# Finding the strain along [010] under uniaxial stress that gives AlInCu2O4 (C2/m) a target uniaxial stress

I wanted to find the strain along [010] under uniaxial stress at which AlInCu2O4 (C2/m) has a uniaxial stress of -2.0 GPa, give or take 0.3 GPa, and used LDA in VASP to get there. Keep in mind that I can only compute at -1.6, -0.8, +0.8 and +1.6 %.

My first run was at -1.6 %, which gives -3.0 GPa. The result so far is too low, and more stretching needs more tensile stress. That points to +0.8 %, and the run there gave 1.4 GPa. A straight line through the last two runs reaches the target at about -1.05 %. The nearest setting I can use is -0.8 %, which gives -1.5 GPa. Between the neighbouring settings -1.6 % and -0.8 %, the result crosses -2.0 GPa, yet both miss the tolerance. The best I have is -0.8 %, at -1.5 GPa. If you draw a straight line between the two, it reaches -2.0 GPa at about -1.07 %.